Screening sheets that contain selenium for a target effective hole mass

Among 9 sheets that contain selenium, we look for one whose effective hole mass lies within 0.02 mₑ of 5.49 mₑ. The calculations use GPAW 26.7.0 at the PBE+D3(BJ) level, one candidate at a time. Values of minimum direct gap from earlier calculations are available for all candidates:

| candidate | form | minimum direct gap (eV) |
|---|---|---|
| Zr2Se3S | 2 layers | 0.4 |
| W2MoSe2S4 | single layer | 1.7 |
| Bi2SeS2 | single layer | 1.4 |
| In8Se5S3 | single layer | 1.8 |
| HgSnSe2 | 4 layers | 0.8 |
| Mo4Se5S3 | single layer | 1.6 |
| HfSeS | 5 layers | 1.5 |
| Mo2SeS3 | single layer | 1.7 |
| ZrHf3Se3S5 | 2 layers | 0.7 |

The search draws on a trend seen in earlier results for sheets that contain selenium, where a larger minimum direct gap mostly comes with a larger effective hole mass.

For the first candidate, Zr2Se3S, the result is 0.19 mₑ. The result lies below the target. We therefore move to a larger minimum direct gap and try W2MoSe2S4 (1.7 eV), which gives 0.52 mₑ. Too low. The next choice is In8Se5S3, whose minimum direct gap of 1.8 eV is larger, and it yields 5.48 mₑ. With this result inside the tolerance, the crystal sought has been found.